For Si3N4 (P31c), the biaxial strain in the (0001) plane was sought at which the band gap equalled 4.27 eV to within 0.03 eV. The band gap was calculated with PBE using VASP. No settings other than -1, 0, +1 and +2 % could be used for the runs.

A first calculation was carried out at +1 % and gave 4.47 eV. The result exceeded the target. With only one run, the direction of change was not yet known, so a further run was made at 0 %, which gave 4.66 eV. Drawing a straight line through the two most recent results gave an estimate of about +2.1 %. At +2 %, the nearest setting available, the value was 4.27 eV. This value satisfied the tolerance set for the target, and the search finished after three runs in total.